**Finding a crystal with a wanted maximum zone-centre phonon frequency without LO shift among crystals of three elements**

A maximum zone-centre phonon frequency without LO shift of 690 cm⁻¹, within 10 cm⁻¹, is wanted from one of 9 crystals of three elements. Calculations with SevenNet-l3i5 in SevenNet test the candidates one after another. The table below shows the mean nearest-neighbour distance of each candidate, as found in earlier calculations.

| candidate | structure | mean nearest-neighbour distance (Å) |
|---|---|---|
| YGaN2 | P-4m2 | 2.09 |
| FeCo2Ni | P-6m2 | 2.45 |
| LiInO2 | Cmmm | 2.02 |
| RbSnF3 | cubic perovskite | 2.57 |
| Cu3Pd3Si2 | Pmmm | 2.59 |
| FeNi3B3 | Cc | 1.98 |
| FePdSn2 | P6/mmm | 2.73 |
| Mn3Co2Ni | P4/mmm | 2.49 |
| LaScO3 | R32 | 2.20 |

Earlier results on crystals of three elements show mean nearest-neighbour distance and maximum zone-centre phonon frequency without LO shift moving in opposite directions in most cases. So a larger mean nearest-neighbour distance points to a lower maximum zone-centre phonon frequency without LO shift.

YGaN2 is tried first. Its maximum zone-centre phonon frequency without LO shift is 574 cm⁻¹. This lies below the target. We move to a smaller mean nearest-neighbour distance and pick FeNi3B3 (1.98 Å). It gives 695 cm⁻¹. This crystal fits. No further candidate is needed.